Among 11 crystals of space group Ccc2 that contain oxygen, the one sought has a lattice parameter c of 6.358 Å, allowing 0.040 Å. Its lattice parameter c is obtained candidate by candidate with PBE+U in VASP. The table lists the candidates with their known mean atomic masses.

```
candidate  mean atomic mass (u)
MgMnBO4                   22.01
MgCrBO4                   21.59
CaAlFeO4                  26.70
SrCrBO4                   30.63
SrNiCO4                   31.76
CaVBO4                    23.69
MnAlBO4                   22.39
MgCoBO4                   22.58
MnGaBO4                   28.50
CaNiBO4                   24.80
CaMnCO4                   24.43
```

Earlier results for crystals of space group Ccc2 that contain oxygen show that those with a higher mean atomic mass mostly have a larger lattice parameter c. This guides the choice among the candidates.

For MgCoBO4, the first candidate, the calculation gives 5.433 Å. The value is below the target. A candidate with a higher mean atomic mass, MnGaBO4 at 28.50 u, gives 5.822 Å. With the result too low, SrNiCO4 is chosen for its higher mean atomic mass of 31.76 u. It returns 6.640 Å. Linear estimate: a mean atomic mass near 30.64 u. The closest remaining candidate is SrCrBO4, at 30.63 u, with a result of 6.371 Å. This crystal matches the target of 6.358 Å and is the one that was looked for. The search ends after four runs.